This brief records a search among 12 crystals of two elements for a bulk modulus of 126.2 GPa (tolerance 8.0 GPa). Each candidate is calculated in turn with CP2K at the PBE level. Earlier calculations provide the volume per atom for every candidate, as given in the following table.

| candidate | volume per atom (Å³) |
|---|---|
| TaC (WC type) | 11.51 |
| CaPd2 (cubic Laves) | 19.55 |
| WO3 (ReO3 type) | 13.80 |
| YS (rock salt) | 20.98 |
| Bi4As (I4/mmm) | 30.25 |
| ZrAl3 (Cu3Au type) | 17.33 |
| Mn3Sb (Cu3Au type) | 13.95 |
| Cu3Pd (Cu3Au type) | 13.00 |
| AgPb (CsCl type) | 24.93 |
| WGe2 (I4/mmm) | 15.60 |
| LiBr (rock salt) | 21.09 |
| CdS (rock salt) | 20.97 |

The selection is guided by a trend seen in earlier results for crystals of two elements: those with a larger volume per atom tend to have a lower bulk modulus.

1. The first candidate is LiBr, with a bulk modulus of 25.7 GPa.
2. Being too low, the last result points to a smaller volume per atom. Mn3Sb, with 13.95 Å³, is calculated next and gives 172.1 GPa.
3. A straight line through the last two results puts the target at a volume per atom of about 16.19 Å³. Of the remaining candidates, WGe2 comes closest (15.60 Å³), and it gives 168.3 GPa.
4. Being too high, the last result points to a larger volume per atom. ZrAl3, with 17.33 Å³, is calculated next and gives 102.1 GPa.

Result: no crystal found. Judging by the results so far and the rule that guided the search, the volume per atom of the sought crystal is expected to lie between 15.60 Å³ and 17.33 Å³. No untried candidate lies in this interval. The closest result was 102.1 GPa, for ZrAl3.